### Screening crystals of space group Imm2 by density

We want a crystal with a density of 5.839 g/cm³, within 0.200 g/cm³, from a list of 11 crystals of space group Imm2. Method: r2SCAN, program: VASP 6.6.1, one candidate per run. The candidates with their known mean atomic mass:

```
candidate,mean atomic mass (u)
ZnAl2In2CdO8,42.1
TaWMo2Si4Ge4,80.0
TiMoP2,51.4
HfGa2Cu2SnO8,49.4
ZrHfTaNb2N5,70.7
Hf2SiSnO8,52.6
Cd2HgTe2Se,126.6
HfTiS2,72.6
Sc3AlN4,27.2
Zn4Cd3O7,50.8
Si5GeC4,26.1
```

Earlier work on crystals of space group Imm2 suggests a rule of thumb: where the mean atomic mass is higher, the density is mostly higher too. We follow it here. Cd2HgTe2Se goes first and gives 6.324 g/cm³. The last result is above the target, so the search moves to a lower mean atomic mass. HfTiS2, with 72.6 u, gives 7.503 g/cm³. The result for HfTiS2 goes against the guide, so there is more at play than mean atomic mass. We keep going. Since the value exceeds the target, the next candidate is Zn4Cd3O7, whose mean atomic mass is lower at 50.8 u. Its result is 6.178 g/cm³. The linear estimate points to a mean atomic mass of about 45.2 u. Closest among the rest is ZnAl2In2CdO8, with 42.1 u. Result: 6.000 g/cm³. This is the crystal we were looking for, found after four runs.